Biaxial strain in the (001) plane as a means of adjusting the in-plane stress of Ta2SiGe4Pb (P-42m)

The aim was to find the biaxial strain in the (001) plane that brings the in-plane stress of Ta2SiGe4Pb (P-42m) to 0.78 GPa, within 0.08 GPa. The calculations used PBE in GPAW. Only the settings -2, -1, +1 and +2 % can be computed.

The initial run at -1 % resulted in -0.42 GPa. So far the result is too low. It is known that more stretching needs more tensile stress. The search therefore moves to +1 %. There the value is 0.40 GPa. A straight line through the last two runs reaches the target at about +1.9 %. The nearest available setting is +2 %, which gave 0.76 GPa. This meets the tolerance. In total, the search required three runs.

The following table summarizes every run in the sequence in which it was carried out.

<table>
<tr><th>strain (%)</th><th>in-plane stress (GPa)</th></tr>
<tr><td>-1</td><td>-0.42</td></tr>
<tr><td>1</td><td>0.40</td></tr>
<tr><td>2</td><td>0.76</td></tr>
</table>